The goal is the pressure at which LiScS2 (R-3m) has an effective electron mass of 0.549 mₑ, to within 0.006 mₑ. Each run uses optB88-vdW in SIESTA. Runs are possible only at 0, 2, 4 and 8 GPa.

A first calculation at 8 GPa gives 0.471 mₑ. The value from the first run is too low. That run used an extreme setting, so every remaining setting lies on one side. We try 4 GPa next and get 0.521 mₑ. By a linear estimate, the target lies at about 1.8 GPa. The closest available setting is 2 GPa, and it gives 0.548 mₑ. This meets the target, 0.549 mₑ, within the tolerance. The search took three runs.